The aim of this part was to find the biaxial strain in the (0001) plane at which the density of SiC (R3m) reached 3.13 g/cm³, within 0.01 g/cm³. To answer this, calculations were run with Tersoff in LAMMPS. We were able to run the calculations at -1.6, -0.8, 0, +0.8 and +1.6 % and at no other settings.

The search began at -0.8 %, with a result of 3.26 g/cm³. At this point the value was too high. From physics, stretching a crystal usually lowers its density. Following this, 0 % was run next and gave 3.21 g/cm³.

A linear estimate from the last two runs put the target at about +1.28 %. The closest setting available was +1.6 %, and the run there gave 3.13 g/cm³. The result was within the tolerance, and the search ended here after three runs.